In search of the right biaxial strain in the (100) plane: the volume per atom of AlAgS2 (I-42d)

My question here is simple: what biaxial strain in the (100) plane brings the volume per atom of AlAgS2 (I-42d) to 20.59 Å³, give or take 0.02 Å³? To find out, I ran PBEsol+D3 calculations in SIESTA 5.4.2. The settings available to me were limited to -2, -1, 0, +1 and +2 %.

I began with 0 %, which gives 20.48 Å³. So far the value was too low. It is well established that stretching a crystal usually gives it more volume, so the next setting to try was +1 %, and it gave 20.59 Å³. Since this is within the tolerance, there was no need for another run.